At which biaxial strain in the (0001) plane does the in-plane stress of Ti2TaNbN4 (R3m) reach 7.17 GPa, within 0.70 GPa? I answer this question with r2SCAN calculations in VASP. The settings at which I am able to carry out runs are -1.6, -0.8, +0.8 and +1.6 %.

My first run is at +0.8 %. The result is 3.37 GPa.

My result is too low at this point. Since more stretching needs more tensile stress, the next setting should be +1.6 %. It gives 6.70 GPa. That is close enough to the target of 7.17 GPa, and I stop after two runs.